At what biaxial strain in the (0001) plane does the density of NiRu (R-3m) reach 10.60 g/cm³, within 0.02 g/cm³? To be settled by PBE calculations in VASP 6.6.1. Possible settings for the runs: -0.75, 0, +0.75 and +1.5 % only.

Starting at +0.75 % gives 10.50 g/cm³. The result is too low, and stretching a crystal usually lowers its density. Moved to −0.75 % accordingly, which gives 10.73 g/cm³. From a linear estimate the target lies at about +0.10 %. The run at 0 %, as near as is available, gives 10.61 g/cm³. Inside the tolerance, so search finished. Total: three runs.

All runs described above are listed below in the order in which they were made.

| strain (%) | density (g/cm³) |
|---|---|
| 0.75 | 10.50 |
| −0.75 | 10.73 |
| 0 | 10.61 |